The task is to find the biaxial strain in the (110) plane at which Sr2TiNbO6 (P4/mmm) has a mean nearest-neighbour distance of 2.146 Å, within 0.002 Å, using WC in SIESTA. The choice is limited to -1.6, -0.8, 0, +0.8 and +1.6 %, since runs are possible only there.

A first run at 0 % yields 2.141 Å.

So far the result is too low, and stretching a crystal usually moves its atoms apart. The search therefore continues with +1.6 %, giving 2.150 Å.

By a straight line through the last two points the target lies at about +0.89 %. The run at +0.8 %, nearest to it, gives 2.145 Å.

The result is within the tolerance, and no further run is needed.

For reference, the runs are listed below in the order they were made.

| strain (%) | mean nearest-neighbour distance (Å) |
|---|---|
| 0 | 2.141 |
| 1.6 | 2.150 |
| 0.8 | 2.145 |